We search 13 crystals that contain zirconium for a maximum zone-centre phonon frequency without LO shift of 619.69 cm⁻¹, within 20.00 cm⁻¹, with one MACE-MPA-0 calculation in MACE per candidate. For all candidates, the mean atomic mass is known beforehand and listed below.

| candidate | structure | mean atomic mass (u) |
|---|---|---|
| CaZr2PbO6 | P4/mmm | 53 |
| BaZr2SnO6 | Pmm2 | 53 |
| KScZr2O6 | I-42m | 36 |
| Zr5Se3S | Cm | 81 |
| ZrC2O6 | C222 | 23 |
| Zr2TiN | P6_3/mmc | 61 |
| Zr3TaC4 | P-6m2 | 63 |
| KLaZrO4 | P4/nmm | 48 |
| Zr2TiWSi4 | Pm | 66 |
| ZrTaPb2O6 | P4/mmm | 78 |
| ZrZn4Sb2As2 | P4/mmm | 83 |
| ZrHfO4 | P-4m2 | 56 |
| ZrSi2 | Fddd | 49 |

Earlier results for crystals that contain zirconium show that those with a higher mean atomic mass mostly have a lower maximum zone-centre phonon frequency without LO shift, which guides the choice.

For the first candidate, BaZr2SnO6, the maximum zone-centre phonon frequency without LO shift is 668.52 cm⁻¹.

Since the result is too high, we turn to a higher mean atomic mass and take ZrHfO4 (56 u). It gives 629.74 cm⁻¹.

This crystal matches the target of 619.69 cm⁻¹ within tolerance and is the one sought, found after two runs.